Matching a prescribed volume per atom within a set of crystals that contain gallium

Among 8 crystals that contain gallium, the aim is to find one with a volume per atom of 32.9 Å³, within 0.7 Å³, calculating one candidate at a time with optB88-vdW in Quantum ESPRESSO. The following table gives the known mean atomic mass of every candidate.

```
candidate	structure	mean atomic mass (u)
Li2GaPd	F-43m	47.51
ScGaSb2	P3m1	89.55
NbGaCl6	R-3	46.92
GaInSb2	P3m1	107.02
LiGaTe2	R3m	82.97
NbGaBr6	R-3	80.26
AlGaC	half-Heusler	36.24
GaAlSb2	P3m1	85.06
```

Within crystals that contain gallium, earlier results show that the volume per atom is mostly larger where the mean atomic mass is higher. This tendency guides the selection.

1. For LiGaTe2, the first candidate, the volume per atom comes out as 30.1 Å³.
2. The result is too low, so the next candidate should have a higher mean atomic mass: ScGaSb2, at 89.55 u, which gives 32.9 Å³.

Here the tolerance is met, and this crystal is the one that was looked for.